Task: find, among 11 crystals that contain titanium, a crystal whose formation energy is -2.526 eV/atom (tolerance 0.090 eV/atom). Method: PBEsol, program: VASP 6.6.1, one candidate per run.

The following table lists the mean nearest-neighbour distance of each candidate, known from earlier calculations.

```
candidate,structure,mean nearest-neighbour distance (Å)
MgTiPd2,P4/mmm,2.6992
Zr2TiPb3O9,P3m1,2.0740
ZrHfTi2Si4Ge4,C222,2.6212
Ca4TiRuO8,Cmmm,2.0127
ZrTiGe2O8,C222,1.9185
CaTiCl5,C2/c,2.4263
HfTi2NbN4,P2/m,2.1441
TiAl3,Cu3Au type,2.7924
TiTa,Pmm2,2.6932
Ti3TaCN3,P-6m2,2.0468
TiTaPb2O6,P4/mmm,2.1293
```

Among crystals that contain titanium, a larger mean nearest-neighbour distance has mostly gone with a higher formation energy in earlier results. The search uses this as a guide.

The first candidate is CaTiCl5. Its formation energy comes out at -1.916 eV/atom.

To lower the result, HfTi2NbN4 is taken next, with a smaller mean nearest-neighbour distance of 2.1441 Å. It gives -1.769 eV/atom.

For HfTi2NbN4, the value moved away from the target. This shows that the mean nearest-neighbour distance is not the only factor. We continue. To lower the result, ZrTiGe2O8 is taken next, with a smaller mean nearest-neighbour distance of 1.9185 Å. It gives -2.484 eV/atom.

This is the crystal that was looked for. The search took three runs.